**Crystals that contain aluminium screened by band gap**

This search looked among 11 crystals that contain aluminium for one with a band gap of 4.1 eV, within 0.1 eV. Candidates were calculated one after another using rSCAN in VASP. All crystal structures came from an earlier relaxation with PBE.

Each candidate's mean atomic mass was known beforehand, as listed here.

| candidate | mean atomic mass (u) |
|---|---|
| GaAl3N4 (P3m1) | 26 |
| SrCaAl7Ge (P4mm) | 39 |
| KAlH4 (I-4m2) | 12 |
| NaAlO2 (R-3m) | 20 |
| YAl2InO6 (R32) | 35 |
| AlRu (CsCl type) | 64 |
| Al2In2BiSbAs2 (Pmm2) | 96 |
| La2AlRuO6 (R-3) | 50 |
| La2AlFeO6 (R-3) | 46 |
| AlGaIn2As4 (Pm) | 78 |
| AlGaInN3 (I4mm) | 42 |

In earlier results for crystals that contain aluminium, those with a higher mean atomic mass mostly had a smaller band gap, and this trend guided the search.

The search began with AlGaInN3, whose band gap came out as 0.4 eV.

To raise the value, a lower mean atomic mass was needed. KAlH4, with a mean atomic mass of 12 u, came next and gave 4.1 eV.

With this, the crystal matching 4.1 eV had been found, after two runs.